Target: a mean nearest-neighbour distance of 1.7077 Å ± 0.0004 Å for ScTaSi2O8 (I-4m2). Setting varied: strain along [001] under uniaxial stress. Method: MACE-MPA-0+D3(BJ), run in MACE. Only the settings -2, -1, 0, +1 and +2 % are available for runs.

First run: 0 %, giving 1.7100 Å.

The result so far is too high. As stretching a crystal usually moves its atoms apart, the search moves to -2 %, which yields 1.7054 Å.

A straight line through the last two runs reaches the target at about -1.0 %. The nearest available setting is -1 %, which gives 1.7077 Å.

This matches the target of 1.7077 Å within the tolerance, so the search ends after three runs.

All runs described above, in the order they were made:

| strain (%) | mean nearest-neighbour distance (Å) |
|---|---|
| 0 | 1.7100 |
| -2 | 1.7054 |
| -1 | 1.7077 |